Which pressure gives VNi2 (Immm) the wanted Fermi velocity

At which pressure does the Fermi velocity of VNi2 (Immm) reach 3.40 ×10⁵ m/s, within 0.01 ×10⁵ m/s? We answer this with TPSS calculations in VASP 6.6.1. Before these calculations, we relax all crystal structures with PBE. The available runs cover 0, 1.5, 3 and 4.5 GPa and no other settings.

A first run at 0 GPa returns 3.37 ×10⁵ m/s. The opening run at the extreme setting falls short of the target. This leaves settings on one side only, and 3 GPa comes next, with a result of 3.43 ×10⁵ m/s. A straight line through the two latest results meets the target near 1.5 GPa, so the next run uses 1.5 GPa and returns 3.40 ×10⁵ m/s. The result matches the target of 3.40 ×10⁵ m/s within the tolerance, and the search stops after three runs.